## ScAlGa2O6 (Cm): biaxial strain in the (001) plane required for a target volume per atom

The biaxial strain in the (001) plane is sought at which ScAlGa2O6 (Cm) has a volume per atom of 10.68 Å³, within 0.03 Å³, using calculations with LDA in the unnamed plane-wave code. No settings other than 0, +1.5, +3 and +4.5 % were accessible to the calculations.

The first run, at 0 %, gives 10.45 Å³. The result is too low, and because stretching a crystal usually gives it more volume, the search moves to +1.5 %, where the value is 10.66 Å³. This falls within the tolerance, which concludes the search.